## Finding a target band gap among crystals of three elements

Which of these 15 crystals of three elements has a band gap of 2.2 eV, within 0.2 eV? Each candidate is calculated in turn, with revPBE in ABINIT 10.8.3. The atomic positions and cells were relaxed with r2SCAN before this step. For each candidate the mean atomic mass is available in advance:

```json
[
  {"candidate": "Si5GePb2 (Cm)", "mean atomic mass (u)": 78.43},
  {"candidate": "CsSnI3 (cubic perovskite)", "mean atomic mass (u)": 126.46},
  {"candidate": "Si2CO6 (C222)", "mean atomic mass (u)": 18.24},
  {"candidate": "WSiC2 (P6_3mc)", "mean atomic mass (u)": 58.99},
  {"candidate": "ZrSiC2 (P6_3mc)", "mean atomic mass (u)": 35.83},
  {"candidate": "ZrTi3O8 (P-4m2)", "mean atomic mass (u)": 30.23},
  {"candidate": "HfTa5C6 (P-3m1)", "mean atomic mass (u)": 96.28},
  {"candidate": "ZrTa5C6 (P-3m1)", "mean atomic mass (u)": 89.00},
  {"candidate": "RbPbCl3 (cubic perovskite)", "mean atomic mass (u)": 79.80},
  {"candidate": "Si2GeO6 (C222)", "mean atomic mass (u)": 24.98},
  {"candidate": "SiGeO4 (Imm2)", "mean atomic mass (u)": 27.45},
  {"candidate": "Hf3SnO8 (P-4m2)", "mean atomic mass (u)": 65.18},
  {"candidate": "Hf3Ta3C4 (P3m1)", "mean atomic mass (u)": 112.64},
  {"candidate": "LuNbO4 (I4_1/amd)", "mean atomic mass (u)": 55.31},
  {"candidate": "CsSnBr3 (cubic perovskite)", "mean atomic mass (u)": 98.27}
]
```

Among crystals of three elements, earlier results link the two properties. When the mean atomic mass is higher, the band gap is mostly smaller. The choice follows this.

HfTa5C6 is calculated first. It gives 0.0 eV. The result is below the target. So the next pick is WSiC2, with a lower mean atomic mass of 58.99 u. It gives 0.0 eV. The value falls short. The choice moves to a lower mean atomic mass: Si2GeO6, at 24.98 u. It gives 4.9 eV. Draw a straight line through the last two results. The target falls at a mean atomic mass of roughly 43.72 u. Next: ZrSiC2, with 35.83 u. It gives 0.9 eV. The last two results define a straight line. It meets the target near a mean atomic mass of 32.30 u. Closest left: ZrTi3O8, at 30.23 u, giving 2.1 eV. That is close enough to 2.2 eV. This crystal is the answer.